The aim is to find, among 11 films that contain oxygen, a crystal whose ionisation energy is 6.090 eV within 0.100 eV. Each candidate is calculated in turn with PBEsol+U in VASP 6.6.1. The structures used here had earlier been relaxed with PBEsol. The table lists the band gap for each candidate, taken from earlier calculations.

| candidate | crystal structure | film | band gap (eV) |
|---|---|---|---|
| MgZnO2(11-20) | R-3m | 9.0 Å | 1.4 |
| Li2TiO3(010) | Immm | 5.9 Å | 1.4 |
| CdGeSnO4(010) | – | 10 Å, Ge at the surface | 1.5 |
| ZnCdSnO4(010) | – | 10 Å, Zn at the surface | 1.1 |
| HfTiO4(010) | P2_1/m | 5.8 Å | 4.4 |
| SrFeCuO3(010) | Amm2 | 7.9 Å | 0.6 |
| NiO(101) | P4_2/mmc | 7.3 Å | 1.2 |
| MgCdSnO4(010) | – | 10 Å, Mg at the surface | 1.4 |
| NbCoO4(100) | C2/m | 5.8 Å | 1.8 |
| Cd2SnO4(010) | – | 10 Å, Cd at the surface | 0.7 |
| TiO2(001) | Pnma | 18.0 Å | 3.0 |

Earlier results for films that contain oxygen show that those with a larger band gap mostly have a higher ionisation energy, and this guides the choice.

1. MgZnO2(11-20) comes first. Its ionisation energy is 4.980 eV.
2. Too low, so the search moves to a larger band gap. TiO2(001), at 3.0 eV, gives 6.577 eV.
3. That is too high, so a crystal with a smaller band gap comes next: NbCoO4(100), with 1.8 eV. It gives 8.179 eV.
4. With NbCoO4(100), the result moves away from the target despite its band gap. The rule of thumb is only a guide, and the search continues. Since the value is too high, CdGeSnO4(010) follows, with its smaller band gap of 1.5 eV. The result is 6.036 eV.

This crystal meets the target within the tolerance, which ends the search.